We seek the biaxial strain in the (001) plane at which Cs2AgSbCl6 (Fm-3m) has a static permittivity of 12.4, within 0.1. The answer comes from PBEsol calculations in VASP 6.6.1. The available settings are -1.5, 0, +1.5 and +3 %. No others can be used.

We start at 0 %. The result is 12.7. This value is too high. With only one run, the direction is open. A second run at -1.5 % gives 12.4. The result lies within the tolerance. No further runs are needed.